**Finding the biaxial strain in the (001) plane that sets the mean nearest-neighbour distance of Ba2TiSnO6 (P4mm)**

We look for the biaxial strain in the (001) plane at which Ba2TiSnO6 (P4mm) has a mean nearest-neighbour distance of 2.1367 Å. A deviation of up to 0.0020 Å is accepted. Each run is a PET-OMAD-S calculation with UPET 0.3.1. Only the settings -2, -1, 0, +1 and +2 % are available for runs.

Starting point: 0 %. This gives 2.1301 Å. The search stands at a value that is too low. It is known that stretching a crystal usually moves its atoms apart. Following that, the next setting is +1 %. It gives 2.1361 Å. This matches 2.1367 Å within the tolerance. No further runs are needed.